**Solving for pressure: the mean nearest-neighbour distance of NaLiTa2Ge2O10 (C2)**

The task: find the pressure at which NaLiTa2Ge2O10 (C2) has a mean nearest-neighbour distance of 1.8485 Å, to within 0.0010 Å. We compute with PET-OMAD-S in UPET. Only 0, 2, 4 and 8 GPa are available as settings for the runs.

We begin with 0 GPa. The result is 1.8544 Å.
We know that pressure usually brings the atoms closer together. With the current value too high, this points to 2 GPa, which yields 1.8487 Å.
The result meets the target 1.8485 Å within the tolerance, and we stop here after two runs.